The question is at which thickness of a film with (10-10) faces the surface energy of PtTe (NiAs type) reaches 0.386 J/m², within 0.005 J/m². Calculations with r2SCAN in VASP provide the answer. Only the settings 3.7, 7.3, 11 and 14.6 Å can be examined, as the runs are restricted to these values.

A first run at 14.6 Å produces 0.399 J/m². With the first run placed at one end of the range of settings and its result too high, the remaining candidates all lay on one side, and the following run, at 11 Å, gave 0.387 J/m². This is close enough to the target of 0.386 J/m², and the search ended after two runs.